Which of 15 crystals that contain ruthenium has a mean nearest-neighbour distance of 2.5833 Å, within 0.0200 Å? Runs with r2SCAN in the unnamed plane-wave code test one candidate at a time. The mean atomic mass is already known for each candidate:

| candidate | mean atomic mass (u) |
|---|---|
| Al3Ru3W2 (P-6m2) | 93.98 |
| NiRuSi2 (Pmn2_1) | 53.98 |
| Al6CoRh3Ru2 (Pmmm) | 60.97 |
| NiIrRu2 (P3m1) | 113.26 |
| Al4NiIr2Ru (Pmmm) | 81.52 |
| Al4Rh3Ru (Im-3m) | 64.72 |
| Sr2RuPbO6 (P4/mmm) | 57.95 |
| CuPtIrRu (P3m1) | 137.98 |
| LaCd2Ru2B (P4/mmm) | 96.11 |
| Ta2CuRu (P4mm) | 131.63 |
| SrZnRuO4 (I4mm) | 45.44 |
| Al2RuMo5 (P-4m2) | 79.35 |
| NbRuCN (R3m) | 55.00 |
| RhRu (P4/mmm) | 101.99 |
| TaNbRu3W (P4mm) | 126.82 |

Earlier data on crystals that contain ruthenium: mean atomic mass and mean nearest-neighbour distance mostly rise together. So a higher mean atomic mass points to a larger mean nearest-neighbour distance. This guides the selection.

The first candidate, Al6CoRh3Ru2, gives 2.5374 Å. The last result is too low, so the search moves to a higher mean atomic mass. Al4Rh3Ru (64.72 u) gives 2.5766 Å. This crystal is the one sought. The search ends.